Selecting from crystals of space group Pmm2 by effective electron mass

Among 9 crystals of space group Pmm2, we seek one with an effective electron mass of 0.26 mₑ (within 0.01 mₑ). Candidates are calculated singly, with PBE in VASP 6.6.1, until one meets this. The crystal structures had been relaxed beforehand with another method, PBEsol.

Earlier calculations give the band gap for every candidate, as set out in the following table.

| candidate | band gap (eV) |
|---|---|
| Zn4TeSe2S | 1.2 |
| LaTaSn2O6 | 1.1 |
| Mg3HgTe3S | 1.2 |
| Zn3HgTe3S | 0.6 |
| TiSnPb2O6 | 2.2 |
| Ca2In2O5 | 1.3 |
| ZrHfPb2O6 | 2.2 |
| Sr2HfPbO6 | 1.0 |
| ZrHf2SnO8 | 2.6 |

Since earlier results for crystals of space group Pmm2 show the effective electron mass mostly to be larger when the band gap is larger, the candidates are chosen with this in mind.

We start with ZrHfPb2O6. Its effective electron mass is 0.33 mₑ.

As the result lies above the target, the next choice is Ca2In2O5, with a smaller band gap of 1.3 eV. It gives 0.28 mₑ.

Assuming a straight line through the last two results gives an estimated band gap of 0.9 eV. Of the candidates still open, Sr2HfPbO6, with 1.0 eV, is closest. It gives 0.27 mₑ.

Since this agrees with 0.26 mₑ, the crystal sought has been found, after three runs.